### The band gap of crystals that contain zirconium and the search for a given value

Using PBE in VASP 6.6.1, I calculated the band gap for one candidate at a time, to find which of 16 crystals that contain zirconium reaches 0.70 eV within 0.10 eV. From earlier calculations, the formation energy of every candidate is already known. The values are as follows.

```
candidate           formation energy (eV/atom)
ZrNbSiGe (Pmm2)                         -0.399
ZrSi2N4 (P2_1/m)                        -1.097
Zr3Hf2S10 (R-3m)                        -1.251
Zr2SbAs3S12 (Pm)                        -0.437
ZrSi3O8 (R3m)                           -2.863
Zr3Mn3Bi2 (R32)                          0.086
ZrHfNbN3 (P3m1)                         -1.517
Ca2Zr2SO5 (Pmn2_1)                      -3.021
ZrHfSi2O8 (P422)                        -3.029
ZrTa2GeO8 (P-4m2)                       -2.488
ZrHf2Pb3O9 (Cmm2)                       -2.550
SrZrO3 (R3m)                            -3.277
BaZr2PbO6 (Cmcm)                        -2.904
MgZrTlAg (F-43m)                        -0.042
ZrIn8 (I4/mmm)                           0.024
Ba2ZrNbO6 (Fm-3m)                       -3.088
```

In earlier results for crystals that contain zirconium, the formation energies and band gaps mostly move in opposite directions, a higher formation energy going with a smaller band gap. I used this when choosing among the candidates. Starting with Zr3Hf2S10, I obtained a band gap of 0.00 eV. That is too low, so I took a crystal with a lower formation energy next: ZrHfNbN3, with a formation energy of -1.517 eV/atom. It gave 0.00 eV. As the value was too low, I moved to ZrTa2GeO8, whose formation energy of -2.488 eV/atom is lower. It gave 0.64 eV. This is the crystal sought. The search took three runs in total.